Determination of the biaxial strain in the (010) plane that gives ScAl2GaN4 (Pm) a specified minimum direct gap

Calculations with PBEsol in the unnamed plane-wave code are used to find the biaxial strain in the (010) plane at which the minimum direct gap of ScAl2GaN4 (Pm) comes to 2.9 eV, to within 0.1 eV. Calculations are available only at 0, +1.5, +3 and +4.5 %.

Initially, a run is made at +4.5 %. It returns 2.6 eV. A value that is too low at the very edge of the range leaves only one direction open. Accordingly, +1.5 % is tried next, with a result of 3.2 eV. A linear estimate from the last two runs places the target at about +3.0 %. The run is made at +3 %, the nearest available setting, and gives 2.9 eV. The value is thus close enough to the target of 2.9 eV, and the search concludes.